### Searching sheets that contain manganese for a chosen maximum atomic spin moment

The question here is which of 11 sheets that contain manganese has a maximum atomic spin moment of 4.18 μB, within 0.05 μB. The maximum atomic spin moment is calculated one candidate at a time with PBE+D3(BJ) in VASP 6.6.1. The table below lists the mean nearest-neighbour distance of each candidate, taken from earlier calculations.

\begin{tabular}{lrr}
\hline
candidate & form & mean nearest-neighbour distance (Å) \\
\hline
MnBiSbTe4 & 2 layers & 2.95 \\
VMn2SbTe5 & 2 layers & 2.82 \\
Mn4TeSe3 & 2 layers & 2.39 \\
MnS2 & single layer & 2.21 \\
MnBi2Te4 & parallel, Te over a deeper Te & 2.97 \\
MnInBiTe4 & single layer & 2.91 \\
MnGa2S4 & single layer & 2.31 \\
MnAlGaSe4 & single layer & 2.44 \\
Mn2CrO6 & 2 layers & 1.91 \\
VMn3O8 & 2 layers & 1.92 \\
Mn2FeO6 & 2 layers & 1.90 \\
\hline
\end{tabular}

For sheets that contain manganese, previous calculations suggest that a larger mean nearest-neighbour distance usually goes together with a larger maximum atomic spin moment. The search made use of this trend.

The first calculation is for MnGa2S4 and gives 3.83 μB. This is too low, so the next candidate has a larger mean nearest-neighbour distance: MnAlGaSe4, with 2.44 Å. It gives 3.96 μB. The value is too low. The next choice is therefore VMn2SbTe5, which has a larger mean nearest-neighbour distance of 2.82 Å, and its result is 4.08 μB. The result lies below the target, so MnInBiTe4 is tried next, as its mean nearest-neighbour distance is larger (2.91 Å). It gives 4.12 μB. Since the result is below the target, a crystal with a larger mean nearest-neighbour distance is chosen next. This is MnBiSbTe4, whose mean nearest-neighbour distance is 2.95 Å, and it gives 4.14 μB. Since this lies within the tolerance, this crystal is the one being searched for.